We look among 14 point defects in crystals that contain tin for a maximum gap near the Fermi level of 3.3 eV within 0.1 eV, calculating one candidate after another with r2SCAN in the unnamed code.

Each candidate's distance to the site's neighbours, taken from earlier calculations, is listed below.

```
candidate,crystal structure,defect,mean distance to neighbours (Å)
Ca2SnO4,Pbam,"H-doped, cell of 56 atoms",2.011
Si3SnO8,Immm,"Ag-doped, cell of 48 atoms",2.021
GeSnO4,Cmmm,"V-doped, cell of 24 atoms",1.946
SnTe,rock salt,3.7% S,3.132
BeAg2SnS4,I-4,"V-doped, cell of 32 atoms",2.238
Ba2SnO4,I4/mmm,"Si-doped, cell of 35 atoms",1.864
MoSiSn,P3_212,"Al-doped, cell of 27 atoms",2.699
BeAg2SnSe4,I-4,"Bi-doped, cell of 32 atoms",2.526
Sn3N4,P6_3/m,"C-doped, cell of 28 atoms",2.110
Ba2TiSnO6,Fm-3m,"Nb-doped, cell of 40 atoms",1.996
SrSnB2O6,R-3,"Bi-doped, cell of 40 atoms",2.222
SnPb3Se4,Pmn2_1,"Ge-doped, cell of 32 atoms",3.033
HfSnO4,P-42_1m,"Ge-doped, cell of 24 atoms",1.938
Sr2SnO4,Cmce,"Ge-doped, cell of 28 atoms",1.924
```

Earlier results for point defects in crystals that contain tin show that those with a larger distance to the site's neighbours mostly have a smaller maximum gap near the Fermi level. This guides the choice.

The first run, for Bi-doped BeAg2SnSe4, gives 0.2 eV.

The result is too low. Si-doped Ba2SnO4, with the smaller distance to the site's neighbours of 1.864 Å, follows and gives 3.3 eV.

The result meets 3.3 eV within the tolerance, and this crystal is the one looked for.